### Finding a target band gap among crystals that contain gallium

Which of 11 crystals that contain gallium has a band gap of 2.042 eV, within 0.080 eV? The band gap is calculated for one candidate at a time with r2SCAN in VASP. All calculations start from structures that had been relaxed with PBEsol. The table below gives the known mean atomic mass of every candidate.

| candidate | mean atomic mass (u) |
|---|---|
| Ga2InN3 (I4/mmm) | 49.38 |
| Ga5In2P7 (R3m) | 56.79 |
| Hf2GaRh (Pmmm) | 132.40 |
| Al3GaInSb5 (Pm) | 87.43 |
| Ga2CuAgSe4 (I-4) | 78.34 |
| GaCuSe2 (P4/mmm) | 72.80 |
| Al3Ga2In2P7 (I-4m2) | 47.63 |
| LuGaIn2 (P4/mmm) | 118.58 |
| AlGaInN3 (C2/m) | 42.26 |
| Ga2Tl2Te3Se (Pma2) | 126.25 |
| GaInAs2 (P-4m2) | 83.60 |

Among crystals that contain gallium, those with a higher mean atomic mass mostly have a smaller band gap. The search uses this as a guide.

The first run is for LuGaIn2. Its band gap is 0.000 eV.

The value falls short. Moving to a lower mean atomic mass, the next candidate is AlGaInN3 (42.26 u). It gives 2.032 eV.

This crystal is the one sought. The search ends.